The aim is to find the biaxial strain in the (0001) plane at which the minimum direct gap of Al6GaN7 (R3m) reaches 3.88 eV, within 0.01 eV. Calculations with r2SCAN in VASP are used to answer this. Before these calculations, all structures were relaxed with PBEsol. Only the settings -1, -0.5, 0, +0.5 and +1 % were available for the runs.

A first calculation at 0 % returns 3.82 eV. As the result is too low and the direction of change is not yet known, we try −1 % next and obtain 3.88 eV. That value is close enough to the target of 3.88 eV, and no further runs are needed.